We want to find the biaxial strain in the (001) plane at which the minimum direct gap of Ga6As5P (Cm) comes to 0.433 eV, to within 0.007 eV, using PBE calculations in VASP 6.6.1. We can run the calculation at -2.25, -1.5, -0.75 and 0 %, but not at settings between these values.

The first run, at -1.5 %, gives 0.479 eV. That is too high, and one run does not tell us which way to go, so we made a second run at -0.75 %. It gives 0.429 eV. This result is inside the tolerance, so the search is complete.